The question to be answered is which of 16 sulfur-doped crystals that contain selenium has a gap between filled and empty levels of 0.76 eV, within 0.03 eV. The gap between filled and empty levels is calculated for one candidate at a time with PBE+D3(BJ) in VASP. The following values of the distance to the site's neighbours are available from earlier calculations.

| candidate | crystal structure | defect | mean distance to neighbours (Å) |
|---|---|---|---|
| Bi4Se3 | R-3m | S-doped, cell of 28 atoms | 2.79 |
| Bi3Sb3Te5Se4 | Cm | S-doped, cell of 30 atoms | 3.02 |
| HfSnSe4 | P-3m1 | S-doped, cell of 24 atoms | 2.55 |
| InSe | R3m | S-doped, cell of 28 atoms | 2.55 |
| BiSbTe2Se | R3m | S-doped, cell of 35 atoms | 2.98 |
| Bi6TeSe5 | P3m1 | S-doped, cell of 36 atoms | 2.76 |
| WMo2Se6 | Cm | S-doped, cell of 27 atoms | 2.41 |
| WMoTeSe3 | P3m1 | S-doped, cell of 24 atoms | 2.42 |
| As2Se3 | C2/m | S-doped, cell of 30 atoms | 2.51 |
| WSe2 | P6_3/mmc | S-doped, cell of 24 atoms | 2.41 |
| Sb4Te3Se3 | P-1 | S-doped, cell of 30 atoms | 2.95 |
| Mo2TeSe3 | P3m1 | S-doped, cell of 24 atoms | 2.42 |
| WMo3TeSe7 | Cm | S-doped, cell of 24 atoms | 2.41 |
| Sb3TeSe2 | P-3m1 | S-doped, cell of 48 atoms | 3.00 |
| Hf4TeSe7 | Pm | S-doped, cell of 24 atoms | 2.54 |
| ZrHfSe4 | P-3m1 | S-doped, cell of 36 atoms | 2.54 |

Among sulfur-doped crystals that contain selenium, a larger distance to the site's neighbours has mostly been found to go with a smaller gap between filled and empty levels. The choice of candidates is guided accordingly. S-doped Sb3TeSe2 is calculated first. The result is 0.11 eV. As the result is too low, S-doped As2Se3 is taken next, its distance to the site's neighbours of 2.51 Å being smaller. The calculation gives 0.61 eV. Since the result falls short of the target, the next candidate should have a smaller distance to the site's neighbours. S-doped WMo2Se6 is chosen (2.41 Å), and 0.78 eV is obtained. This result is within the tolerance of the target, so the search among the crystals is complete.